Among 12 crystals that contain lanthanum, we search for one with a density of 6.3 g/cm³ within 0.1 g/cm³. Candidates are computed one by one using MACE-MPA-0 in MACE. Below, the candidates are listed with their known mean atomic mass.

```
candidate             mean atomic mass (u)
NaLaRu2O6 (Imm2)                      46.0
CaLa2NbO6 (P2_1/c)                    50.7
LiLaZrHfO6 (I-4)                      51.2
LaMgScO4 (P4/nmm)                     38.9
La2MgTiO6 (R-3)                       44.6
La5YTa2O14 (C2/m)                     62.2
NaLaTi2O6 (Cmmm)                      35.4
Li2LaAl (Heusler)                     44.9
LaIrGe3 (I4mm)                       109.8
Ca2LaNbO6 (P4/mmm)                    40.8
K2La2Si3O10 (I4/mmm)                  35.3
CaLaSn2O6 (R32)                       51.2
```

Earlier results for crystals that contain lanthanum indicate that those with a higher mean atomic mass mostly have a higher density, which is used to guide the search.

1. We begin with K2La2Si3O10, obtaining 4.9 g/cm³.
2. Since the value is too low, LiLaZrHfO6 is tried next, having a higher mean atomic mass of 51.2 u. It yields 6.3 g/cm³.

This identifies the crystal sought, which concludes the search.